Using VASP with PBEsol, runs at several values of the pressure are made until the volume per atom of Zr (hcp) is within 0.050 Å³ of 21.851 Å³. Runs are available only at the following settings: 0, 1.5, 3 and 4.5 GPa.

The first run, at 0 GPa, gives 22.487 Å³. So far the result is too high. It is known that pressure lowers the volume per atom, which points the search toward 3 GPa. That run gives 21.834 Å³. This result is close enough to the target of 21.851 Å³, and the search stops after two runs.